Here we ask which of 11 crystals that contain tellurium comes within 0.090 eV of a band gap of 0.847 eV. Calculations with HSE06 in VASP are run for one candidate after another.

Here is the mean atomic mass of each candidate, known before the search begins.

```
candidate      structure  mean atomic mass (u)
ZrTeO             P4/nmm                 78.27
Ag2HgSnTe3S           Cc                118.74
Ga2Te3                Cc                104.45
Pb3TeSe2            P2/m                151.19
Li2AlGaTe4            Pc                 77.62
Mg2CdHgTe4          P3m1                109.00
Cu2HgSnTe4          Ama2                119.60
CdTe         zinc blende                120.00
MgTe            wurtzite                 75.95
ZnHg2PbTe4           R3m                148.02
Ge3PbTe4              Pm                116.94
```

Earlier results show that, for crystals that contain tellurium, the band gap is mostly smaller where the mean atomic mass is higher. This is the rule we use to pick candidates.

The first candidate is Li2AlGaTe4, and its band gap comes out at 2.610 eV. That is too high, so next we take a crystal with a higher mean atomic mass: CdTe, whose mean atomic mass is 120.00 u. It gives 1.505 eV. Drawing a straight line through the last two results, we expect the target near a mean atomic mass of 145.24 u. The closest remaining candidate is ZnHg2PbTe4, at 148.02 u, which gives 0.841 eV. That makes this crystal the one we wanted, and the search is done.